### Adjustment of the uniaxial stress of FeNiS4 (P2/m) by variation of strain along [100] under uniaxial stress

The target is a uniaxial stress of 1.6 GPa ± 0.2 GPa for FeNiS4 (P2/m). The strain along [100] under uniaxial stress is varied, and each setting is evaluated with MACE-MPA-0 in MACE. Calculations are available only at -1, -0.5, +0.5 and +1 %.

The search was started at +0.5 %, where a value of 0.8 GPa was obtained. Because more stretching needs more tensile stress, a result that is too low indicates on which side the next setting lies. +1 % was therefore run, giving 1.6 GPa. The target of 1.6 GPa is thereby met within the tolerance, and the search was stopped.